## Tuning the mean nearest-neighbour distance of GaIn3Se3S (P3m1) by biaxial strain in the (0001) plane

Search for the biaxial strain in the (0001) plane that brings the mean nearest-neighbour distance of GaIn3Se3S (P3m1) to 2.576 Å, within 0.002 Å. The values are calculated with PET-OMat-S+D3(BJ) in UPET. Only the following settings are available: -1.2, 0, +1.2 and +2.4 %.

Start at 0 %. Result: 2.589 Å. Because stretching a crystal usually moves its atoms apart and the current value is too high, the next setting to try is -1.2 %. This yields 2.577 Å. This lies within the tolerance. The search ends.